Selecting from crystals that contain phosphorus by bulk modulus

The task is to find, among 11 crystals that contain phosphorus, one whose bulk modulus is 64.7 GPa within 3.0 GPa. Calculations use MACE-MPA-0 in MACE 0.3.16, one crystal at a time.

Earlier calculations give the following mean nearest-neighbour distance for the candidates.

| candidate | structure | mean nearest-neighbour distance (Å) |
|---|---|---|
| Li10PNCl4 | Pm | 2.2729 |
| Zn2InPN4 | I-4 | 1.8356 |
| GaIn2P3 | C222_1 | 2.4693 |
| AlGaInP3 | Pm | 2.4166 |
| MgSiAsP | I2_12_12_1 | 2.3707 |
| InAg5PO6 | P312 | 2.0187 |
| Al4B2As5P | Cm | 2.2510 |
| AlP | zinc blende | 2.3769 |
| Mn3Co3SbAsP | P-6 | 2.3433 |
| Al8Sb4As3P | C2 | 2.4995 |
| Al2Ga2Sb3P | Amm2 | 2.5288 |

Among crystals that contain phosphorus, a larger mean nearest-neighbour distance has mostly gone with a lower bulk modulus in earlier results, and the choice follows this.

AlGaInP3 is run first and yields 83.2 GPa. That is too high, so a crystal with a larger mean nearest-neighbour distance is next: Al2Ga2Sb3P, at 2.5288 Å. It gives 53.9 GPa. On a straight line through the last two points, the target lies near a mean nearest-neighbour distance of 2.4874 Å. Al8Sb4As3P (2.4995 Å) is nearest and yields 63.4 GPa. The result for Al8Sb4As3P, 63.4 GPa, is within tolerance. In all, three runs.